Among 9 films with (010) faces, which one reaches an ionisation energy of 5.57 eV, within 0.08 eV? Candidates are calculated one by one with PW91 in SIESTA. All calculations start from structures already relaxed with PBEsol. Earlier calculations give the band gap of every candidate, listed below.

| candidate | crystal structure | film | band gap (eV) |
|---|---|---|---|
| Si7Sn(010) | Cmm2 | 19.0 Å, H-capped | 0.4 |
| LiAsSe2(010) | Cc | 8.1 Å | 0.8 |
| AlGaS3(010) | C2/m | 3.6 Å | 1.5 |
| RbKCu2O4(010) | Amm2 | 9.4 Å | 0.3 |
| Cu2GeS3(010) | Cc | 11.1 Å | 0.6 |
| V2O5(010) | Pmmn | 5.8 Å | 1.6 |
| Al2GaIn2As5(010) | Cm | 6.2 Å | 0.4 |
| Li2NbSbO6(010) | Amm2 | 13.3 Å | 1.5 |
| GaInN2(010) | Cm | 8.4 Å | 0.9 |

To pick the next candidate, it helps that earlier results for films with (010) faces show the ionisation energy mostly rising with the band gap: a larger band gap tends to mean a higher ionisation energy. The first candidate is V2O5(010), and its ionisation energy comes out as 6.43 eV. With the last result too high, AlGaS3(010) follows (band gap 1.5 eV, which is smaller), and it gives 5.52 eV. Close enough: this is the crystal that was wanted.